The task is to find, among 14 crystals of space group C2/m, one with a density of 5.43 g/cm³, give or take 0.30 g/cm³. Each candidate is calculated in turn with PBE in GPAW.

The mean atomic mass of each candidate is known in advance, as the table shows:

| candidate | mean atomic mass (u) |
|---|---|
| PtTe2 | 150 |
| TaNbN2 | 75 |
| Mg3BiSb | 81 |
| Sr2ZrNbO6 | 46 |
| HfGa6W | 98 |
| CrGa8W | 79 |
| Na2LiCo3O6 | 27 |
| FeNi2Pt | 92 |
| Cd2As2O7 | 44 |
| CsLi2AuS2 | 68 |
| W6C5 | 106 |
| Ge4Sn3Te7 | 110 |
| CsLiAu2S2 | 100 |
| HfTi3O8 | 38 |

For crystals of space group C2/m, the mean atomic mass and the density tend to rise together. Earlier results show that a higher mean atomic mass mostly means a higher density. The search follows that hint.

The first candidate is Cd2As2O7. Its density comes out at 5.10 g/cm³. The result falls short. We turn to a crystal with a higher mean atomic mass: Sr2ZrNbO6, at 46 u. Its result is 5.51 g/cm³. The result falls within the tolerance. This is the crystal the search set out to find.